### Which share of Se replaced by Te gives In6Se5S (Cm) the wanted lattice parameter c

The question here is which share of Se replaced by Te brings the lattice parameter c of In6Se5S (Cm) to 13.4525 Å, within 0.0400 Å. I ran PBE+D3(BJ) in VASP to find it. The available runs cover 0, 40, 60, 80 and 100 % and nothing in between.

My first calculation is at 40 %. It gives 13.8036 Å. Since the result is too high and one point gives no direction, I add a run at 60 %. It gives 14.1517 Å. The last step went the wrong way, so I try 0 %, on the other side. It gives 13.4298 Å. That is close enough, so no further runs were needed. By interpolation between runs, the value would be exactly 13.4525 Å at about 2.4 %.